Which of these 8 crystals that contain oxygen has a refractive index of 2.47, within 0.03? We find out by running PBEsol in Quantum ESPRESSO on one candidate at a time. Earlier calculations already give the minimum direct gap of each candidate, so we list them here.

\begin{tabular}{lrr}
\hline
candidate & structure & minimum direct gap (eV) \\
\hline
TiO2 & P4\_12\_12 & 3.327 \\
TiO2 & P4\_2/nmc & 2.489 \\
CaZrO3 & cubic perovskite & 3.578 \\
ZrO2 & fluorite & 3.766 \\
ZrSiO4 & I4\_1/amd & 4.952 \\
ZrTiO4 & I4\_1/a & 3.322 \\
MgO & rock salt & 4.634 \\
PbZrO3 & cubic perovskite & 2.367 \\
\hline
\end{tabular}

If we look at earlier results for crystals that contain oxygen, a larger minimum direct gap mostly comes with a lower refractive index. We choose the next candidate with that in mind.

First up is PbZrO3. It comes out at 2.63.

Too high. We move to a larger minimum direct gap and take TiO2 (P4_2/nmc), whose minimum direct gap is 2.489 eV. It gives 2.82.

The result for TiO2 (P4_2/nmc) moves away from the target, against the rule of thumb, so minimum direct gap is not all that matters. We keep searching. Since we're above the target, we try TiO2 (P4_12_12), with its larger minimum direct gap of 3.327 eV. It gives 1.79.

The result is below the target, so we go for a smaller minimum direct gap. With ZrTiO4, at 3.322 eV, we get 2.46.

So this is the crystal we are looking for, and we stop after four runs.